Determination of the pressure at which MnSe (rock salt) attains a specified maximum atomic spin moment

This entry determines, by calculations with PBE in GPAW 26.7.0, the pressure that brings the maximum atomic spin moment of MnSe (rock salt) to 4.03 μB within 0.01 μB. Results can be obtained at 0, 2, 4 and 6 GPa and at no other setting.

The initial run is made at 0 GPa and gives 4.06 μB. At the extreme setting used first, the value was too high. This leaves only the settings on one side to be tried. The run at 4 GPa gives 3.99 μB.

A straight line through the last two runs reaches the target at about 1.7 GPa. The nearest available setting, 2 GPa, gives 4.02 μB. The result meets the target within the tolerance, and the search stops here, after three runs.